# Finding the number of layers that gives ZnGeBr6 (R3) a prescribed band gap

Calculations with HSE06@PBE in GPAW are used to determine the number of layers at which the band gap of ZnGeBr6 (R3) equals 2.32 eV, within 0.01 eV. The geometries were taken from an earlier relaxation carried out with PBE+D3(BJ). Calculations can be carried out at the following settings only: 1, 2, 3 and 5 layers.

First, the calculation is carried out at 1 layer. The result is 2.48 eV. The first run was made at the extreme setting, and the value obtained is too high. Only settings on one side remain, so 2 layers is taken next. It gives 2.42 eV. As the previous step was correct in direction but short of the target, the next run is made at 3 layers, giving 2.39 eV. A further step in the same direction is needed. At 5 layers, the calculation gives 2.31 eV. The required value, 2.32 eV, is reproduced within the tolerance, and the search is concluded.